The task was to find, by calculation with PBE in CP2K, the pressure at which Co3RuSi8 (C2/m) has a lattice parameter b of 3.68 Å within 0.01 Å. I should say that runs are possible at 0, 5, 10 and 20 GPa and at nothing in between.

The first run was at 0 GPa, with a result of 3.81 Å. The value so far is too high. Since pressure usually shortens the lattice parameters, the next setting belongs on the side that corrects this, so I tried 10 GPa, which gives 3.74 Å. Going by a straight line through the last two points, the target should be reached near 18.6 GPa. The nearest available setting, 20 GPa, gave 3.68 Å. That meets the target within the tolerance, so there was no need to go further. In all, the search used three runs.